# Matching a wanted volume per atom within crystals that contain phosphorus

This search goes through 11 crystals that contain phosphorus looking for a volume per atom of 11.4 Å³, within 0.6 Å³. We run PET-OMat-S in UPET on one candidate at a time.

Below is the mean atomic mass for every candidate, known before the search starts.

```
candidate,structure,mean atomic mass (u)
LiPC2O6,R32,16
TaNbP2,P-6,84
Rh4AsP,R-3m,86
Ga2In3As4P,R3m,81
AlSbAsP,Pmn2_1,64
Ba3PN,Pm-3m,91
AlGa3As2P2,I2_12_12_1,56
AlIn2SbP2,I4mm,73
FeP,Pnma,43
ZrCuSiP,P4/nmm,53
Al4In2As5P,P3m1,62
```

We lean on earlier results for crystals that contain phosphorus, in which a higher mean atomic mass mostly goes together with a larger volume per atom. Our first calculation, for AlGa3As2P2, gives 22.2 Å³. To bring the value down to the target, we chose a crystal with a lower mean atomic mass, namely LiPC2O6 at 16 u. The result is 10.3 Å³. Since we fell short, the next candidate is FeP, whose mean atomic mass is higher at 43 u. It comes out at 11.3 Å³. So this is the crystal we were looking for, and the search ends after three runs.